## Selecting from crystals of space group I-4m2 by density

Among 11 crystals of space group I-4m2, we look for one with a density of 4.1 g/cm³, within 0.1 g/cm³. The density is calculated with PET-OMAD-S using UPET, for one candidate after another. The mean atomic mass is already known for every candidate and is listed in the table below.

```
candidate   mean atomic mass (u)
Al3Sb2As                      67
BaCuRuAs2                     90
ZrTaV4                        79
TiWMo2Si8                     54
Al2InP3                       44
VAlO4                         24
Ge4SnPb                      103
SnPbSeS                      109
AlGa2As2N                     55
Zn5Te2SeS2                    73
GaIn2Sb2P                     96
```

Earlier results for crystals of space group I-4m2 show that those with a higher mean atomic mass mostly have a higher density, and this guides the choice of candidates.

1. First we calculate Ge4SnPb and obtain 6.2 g/cm³.
2. Too high. Al3Sb2As, with a lower mean atomic mass of 67 u, comes next. It yields 4.1 g/cm³.

This crystal therefore meets the target, and the search stops after two runs.